## Finding the biaxial strain in the (0001) plane that gives SnC (P6_3mc) the wanted density

At what biaxial strain in the (0001) plane does the density of SnC (P6_3mc) come to 6.639 g/cm³, within 0.020 g/cm³? This is settled by calculations with MACE using MACE-MPA-0+D3(BJ). Because runs can be performed only at 0, +1.2, +2.4 and +3.6 %, the discussion that follows is confined to these settings.

At 0 %, the initial calculation yields 6.846 g/cm³. The result so far was too high, and since stretching a crystal usually lowers its density, the next run used +1.2 %, which gave 6.742 g/cm³. A linear estimate based on the two latest runs gives roughly +2.4 %, and the calculation at the closest available setting, +2.4 %, returns 6.635 g/cm³. As this result falls within the tolerance around the target of 6.639 g/cm³, the search stopped at this point.